**Finding the strain along [0001] under uniaxial stress that gives AlIn3AsP3 (P3m1) a target band gap**

At which strain along [0001] under uniaxial stress does the band gap of AlIn3AsP3 (P3m1) reach 0.382 eV, within 0.010 eV? We answer this with PBEsol+D3 calculations in GPAW. The geometries used here come from a prior r2SCAN relaxation. The available settings are -0.75, 0, +0.75 and +1.5 %. No other settings can be run.

First run: 0 %, giving 0.525 eV.

The value is too high, and the direction is not yet known. A run at +1.5 % gives 0.378 eV.

This lies within the tolerance. The search stops here, after two runs.

By interpolation, a value of exactly 0.382 eV corresponds to about +1.459 %.